For B4PN3 (R-3m), the question is which shear strain between [1-100] and [11-20] brings the band gap to 2.32 eV within 0.01 eV. Calculations with GFN1-xTB in tblite 0.8.0 were used to find out. It should be said that runs could only be carried out at 0, +1.5, +3 and +4.5 %, and no intermediate settings were considered.

At 0 %, the first calculation gives 2.40 eV. The first run used the setting at one end of the available range, and the value it gave was too high. This meant that only the settings on one side of it were left to try, so the next run used +1.5 %, which gave 2.38 eV. The value moved towards the target without reaching it, so +4.5 % was tried next and gives 2.28 eV. A linear estimate based on the last two runs gives about +3.3 %. The nearest available setting is +3 %, and there the result is 2.32 eV. This is within the tolerance, so the search ended here.

The following table brings together all of the runs, listed in the order they were completed.

| strain (%) | band gap (eV) |
|---|---|
| 0 | 2.40 |
| 1.5 | 2.38 |
| 4.5 | 2.28 |
| 3 | 2.32 |